Question: which of 17 crystals of space group P4/mmm reaches a maximum zone-centre phonon frequency without LO shift of 392.34 cm⁻¹, within 20.00 cm⁻¹? I compute candidates one by one using PBEsol in the unnamed code.

The table shows the mean atomic mass, which is known for all candidates.

```
candidate,mean atomic mass (u)
Ba2ZrPbO6,66.91
RuW,142.45
Al4Ni5Cu,46.49
InAlN2,42.45
ZrVSi2,49.58
Al2PtRh,87.99
Ti3AlCu2,49.61
BaNaTi2O6,35.20
YInF6,39.71
Sc3AlCu2,48.16
Ti3NbN4,36.57
Sr2TiFeO6,37.49
Sc2GaAg,66.88
NiAu2Sn,142.84
Al2CoIr,76.28
NbAl5Rh4,63.95
NbAl2Ir,84.77
```

Among crystals of space group P4/mmm, a higher mean atomic mass has mostly gone with a lower maximum zone-centre phonon frequency without LO shift in earlier results. This guides which candidate I try next.

The search begins with BaNaTi2O6, with a maximum zone-centre phonon frequency without LO shift of 712.73 cm⁻¹. The result is above the target. Next is Al2PtRh, whose mean atomic mass is higher at 87.99 u. It gives 389.22 cm⁻¹. This crystal fits the requirement. Search complete.